## A crystal with a set volume per atom, sought among crystals that contain vanadium

We look among 11 crystals that contain vanadium for one with a volume per atom of 25.0 Å³, within 0.4 Å³. The candidates are calculated one after the other with PBE, using VASP. For each candidate we already know the mean atomic mass, as listed below.

```
candidate    structure  mean atomic mass (u)
Ti2V2WC5           R3m                  44.2
V3CdN            Pm-3m                  55.8
V2FeB2          Pmc2_1                  35.9
LiVAsO5           Pnma                  26.6
Li2VCrO4          C2/m                  22.6
VCo3Si3Ge           R3                  48.1
La2V2ZnGa8      I4/mmm                  77.1
Nb3V2Ga4Sn2       Pmmn                  81.5
V5C2N3            R-3m                  32.1
La5V2Ru3         I2_13                 110.0
NbVN2             Pmma                  43.0
```

The choice is guided by earlier results for crystals that contain vanadium, in which those with a higher mean atomic mass mostly have a larger volume per atom as well.

Starting with V5C2N3, we obtain a volume per atom of 8.8 Å³.

As the result lies below the target, the next choice is La5V2Ru3, with a higher mean atomic mass of 110.0 u. It gives 25.0 Å³.

That matches the target, 25.0 Å³, and the search ends here.